**Tuning the distance to the site's neighbours of SiGe5AsP5 (sheet) through the share of P replaced by S**

Our aim is to find the share of P replaced by S at which SiGe5AsP5 (sheet) has a distance to the site's neighbours of 2.3250 Å, within 0.0007 Å. To this end we carry out a series of r2SCAN calculations in the unnamed plane-wave code. The calculations, however, can be carried out only at 0, 6.67, 10 and 20 %, so any answer has to come from among these settings.

Our first run is made at 10 % and returns 2.3271 Å. Since the result is too high and one point does not reveal the direction, we try 0 % next and obtain 2.3192 Å.

If we draw a straight line through the last two results, it meets the target at roughly 7.3 %. We therefore run at 6.67 %, the closest setting available, and obtain 2.3253 Å. The result therefore lies close enough to the target of 2.3250 Å, and we stop after three runs.